**Search among films with (001) faces that contain oxygen for a crystal with a given band gap**

To find a band gap of 2.656 eV within 0.100 eV among 10 films with (001) faces that contain oxygen, candidates are calculated one at a time with PBEsol in GPAW.

Previously calculated mean nearest-neighbour distances of the candidates are given in the table below.

\begin{tabular}{lrrr}
\hline
candidate & crystal structure & film & mean nearest-neighbour distance (Å) \\
\hline
BiAsO4(001) & I4\_1/a & 5.8 Å & 1.8296 \\
TiGe2O6(001) & C2/c & 5.2 Å & 1.7920 \\
Mg3Ge2O5(001) & – & 10 Å, Ge at the surface & 2.0701 \\
HfSO(001) & P2\_13 & 11.3 Å & 2.1671 \\
VCr2O6(001) & P4\_2/mnm & 8.6 Å & 1.7932 \\
ZrO2(001) & P4\_2/mnm & 8.1 Å & 1.9977 \\
Zr3Se2O4(001) & – & 8 Å, Se at the surface & 2.1668 \\
Al2SiO5(001) & Cmcm & 4.5 Å & 1.7475 \\
Mn2CdO3(001) & – & 7 Å, Mn at the surface & 2.1961 \\
Sc2TaNbO8(001) & Immm & 3.4 Å & 1.9994 \\
\hline
\end{tabular}

Since earlier results for films with (001) faces that contain oxygen show that a larger mean nearest-neighbour distance mostly goes with a smaller band gap, the choice follows this trend.

First, HfSO(001) is calculated, giving 2.082 eV. This is too low, so a crystal with a smaller mean nearest-neighbour distance follows: Mg3Ge2O5(001) (2.0701 Å), which gives 1.876 eV. Against the rule of thumb, Mg3Ge2O5(001) moved the result away from the target. The mean nearest-neighbour distance is evidently not the only factor, and the search goes on. Since the result is too low, we turn to a smaller mean nearest-neighbour distance and take Sc2TaNbO8(001) (1.9994 Å). It gives 2.152 eV. A straight line through the last two points gives a mean nearest-neighbour distance of about 1.8703 Å. We take BiAsO4(001), whose mean nearest-neighbour distance of 1.8296 Å is nearest among those left, and obtain 2.658 eV. The search therefore ends here, with this crystal as the one sought.